**Finding the strain along [100] under uniaxial stress that gives Ba3ZrTi2O9 (P4mm) the wanted mean nearest-neighbour distance**

We looked for the strain along [100] under uniaxial stress at which the mean nearest-neighbour distance of Ba3ZrTi2O9 (P4mm) comes to 2.1597 Å, give or take 0.0010 Å. All runs were done with PET-OMat-S in UPET 0.3.1. Runs exist for -1.2, 0, +1.2 and +2.4 % and for no other settings.

We start at -1.2 %, which gives 2.1466 Å. So far the result is too low. We know that stretching a crystal usually moves its atoms apart, so the search moves to 0 %. That run gives 2.1567 Å. That moved toward the target but fell short, so we continue to +1.2 % and get 2.1624 Å. Between the neighbouring settings 0 % and +1.2 % the result passes the target of 2.1597 Å, but both miss it by more than the tolerance. So no setting fits. The closest one is +1.2 %, with 2.1624 Å, and a straight line between the two results crosses the target at about +0.6 %.